At which pressure does the volume per atom of MoSn4S10 (P-3m1) reach 20.5 Å³, within 0.1 Å³? We answer this with vdW-DF-cx calculations in SIESTA. The choice of settings is limited to 0, 2, 4 and 6 GPa.

A first run at 0 GPa returns 21.4 Å³. So far the result is too high. We know that pressure lowers the volume per atom. This points to 4 GPa as the next setting, which gives 19.8 Å³. A straight line through the last two points hits the target at about 2.2 GPa. At 2 GPa, the closest available, we obtain 20.5 Å³. This falls within the tolerance. The search is complete after three runs.